At which number of layers does the band gap of Ge2SeS (P2_1/m) reach 1.877 eV, within 0.002 eV? Calculations with GLLB-SC in GPAW 26.7.0 answer this. All structures used here had first been relaxed with rev-vdW-DF2. Calculations can be run only at the settings 1, 2, 3 and 4 layers, so the answer has to be taken from among these values.

A first run is made at 2 layers. It gives 1.955 eV. This is too high. With only one run, the direction is not yet known, so a second run is made at 1 layer. It gives 2.134 eV. The result moved further from the target, so the next setting is 3 layers, on the other side. It gives 1.877 eV. This is close enough to the target to fall within the tolerance, and the search finishes with three runs.